Tuning the lattice parameter a of Ba2TiTaO6 (Fm-3m) by pressure

Runs with r2SCAN-L in VASP search for the pressure that brings the lattice parameter a of Ba2TiTaO6 (Fm-3m) to 8.081 Å, within 0.004 Å. Runs are possible only at 0, 1.5, 3 and 4.5 GPa.

At 4.5 GPa, the first result is 8.047 Å. Because pressure usually shortens the lattice parameters, a value that is too low calls for a move toward 1.5 GPa. There the result is 8.090 Å. Results at 1.5 GPa and 4.5 GPa bracket the target. The next run is at 3 GPa, in between, giving 8.068 Å. With 1.5 GPa and 3 GPa adjacent and the target of 8.081 Å between their results, the search can go no further. Each misses the tolerance. The closer one is 1.5 GPa, giving 8.090 Å. A line through both results meets the target at about 2.1 GPa.